The task was to determine at which biaxial strain in the (001) plane Li4Mg (C2/m) has a mean nearest-neighbour distance of 2.8851 Å to within 0.0050 Å. I answered it with MACE-MPA-0 runs in MACE. Only the settings -3, -1.5, 0, +1.5 and +3 % are open to me for calculations.

I started at -3 % and obtained 2.8510 Å.
The last value was too low. Because stretching a crystal usually moves its atoms apart, I chose -1.5 % for the next run, and it gave 2.8857 Å.
The result lies within the tolerance of the target, so no further runs are needed.
By interpolation between the runs, the value would equal 2.8851 Å at about -1.53 %.